**Finding the strain along [001] under uniaxial stress that gives SnPb4Te4Se (Imm2) its target mean nearest-neighbour distance**

The question for SnPb4Te4Se (Imm2) is at which strain along [001] under uniaxial stress its mean nearest-neighbour distance reaches 3.13 Å, within 0.01 Å. We are answering it with PET-OMat-S calculations in UPET 0.3.1. For now, the set of settings we can run is limited to -1.2, 0, +1.2 and +2.4 %.

We started at 0 % and got 3.17 Å. That is too high, and one run doesn't tell us which way to go, so we tried +1.2 % next. It gives 3.15 Å. From the last two points, a straight line hits the target at roughly +2.4 %. The closest setting on offer is +2.4 %, with a result of 3.13 Å. We are now within the tolerance of the target, so no further runs are needed. In total the search took three runs.